The question here is which of 12 films that contain oxygen has an ionisation energy of 6.857 eV, within 0.100 eV. The ionisation energy is calculated one candidate at a time with WC in GPAW. These calculations start from structures that had previously been relaxed with r2SCAN.

The following table lists the band gap of each candidate, taken from earlier calculations.

```
candidate       crystal structure    film  band gap (eV)
Al2SiGeO7(010)                 Cm   7.8 Å          2.946
TiSiO4(010)                Pmc2_1  15.3 Å          3.122
ScAsO4(110)              I4_1/amd   9.5 Å          3.486
ZnO(10-10)               wurtzite  11.4 Å          0.861
RbO(100)                     Immm   6.2 Å          0.829
TiWO5(100)                 Pmn2_1   3.8 Å          2.559
GeO2(0001)                 P3_221   5.7 Å          2.206
HfO2(010)                  Pca2_1  15.0 Å          3.680
MgGeO3(001)                  Pnma   9.9 Å          1.973
ZrGeO4(010)                P2_1/c   9.3 Å          2.900
MgZnO2(010)                Pmc2_1  16.8 Å          1.665
Hf2N2O(101)                I4/mmm  11.2 Å          2.175
```

Among films that contain oxygen, a larger band gap has mostly gone together with a higher ionisation energy in earlier results. The search uses this as a guide. For ZnO(10-10), the first crystal calculated, the result is 5.762 eV. To bring the value up, we go to a larger band gap. The candidate MgZnO2(010), at 1.665 eV, gives 5.053 eV. This does not follow the rule of thumb: MgZnO2(010) takes the result away from the target. Other factors besides the band gap play a part, and the search goes on. Since the value is too low, the next candidate is TiWO5(100), with a larger band gap of 2.559 eV. Its result is 6.856 eV. This crystal therefore meets the requirement, which completes the search.